This section finds, by PBE calculations in VASP, the share of Ga replaced by Al at which the formation energy of Ga5InN6 (Cm) comes within 0.03 eV/atom of -0.71 eV/atom. Calculations are available only at 0, 40, 60, 80 and 100 %.

The search begins at 80 % with a result of -0.96 eV/atom. The value falls short of the target. One run does not show which way to go, so the next is at 60 %, giving -0.80 eV/atom. By a linear estimate from the two latest runs, the target lies at about 49 %. The run is made at 40 %, the nearest possible setting, and gives -0.65 eV/atom. The target -0.71 eV/atom lies between the results for 40 % and 60 %, which are adjacent settings. Neither is within the tolerance. Of the two, 40 % is closer (-0.65 eV/atom). A straight line between them gives about 48 % for the target.